Which of 9 crystals of space group C222 that contain arsenic has a longitudinal speed of sound of 5.35 km/s, within 0.06 km/s? You calculate the longitudinal speed of sound for one candidate at a time with PBEsol in the unnamed code. The table below lists the mean nearest-neighbour distance of each candidate, taken from earlier calculations.

```
candidate      mean nearest-neighbour distance (Å)
ZnCd3As8                                     2.510
AlGa2In3As6                                  2.510
Al2Ga3InAs6                                  2.469
Sr2TiTaNi2As4                                2.623
In6SbAsP4                                    2.584
Zn3CdAs8                                     2.482
AlGa3In2As6                                  2.488
Al5InAs6                                     2.470
Al2Ga4As5P                                   2.419
```

Past results for crystals of space group C222 that contain arsenic guide the search. In these crystals a larger mean nearest-neighbour distance mostly means a lower longitudinal speed of sound.

For AlGa2In3As6, the first candidate, you obtain 4.48 km/s.

To raise the value, you take Al2Ga4As5P, with a smaller mean nearest-neighbour distance (2.419 Å), and obtain 5.33 km/s.

The value is close enough to 5.35 km/s, so this crystal is the answer.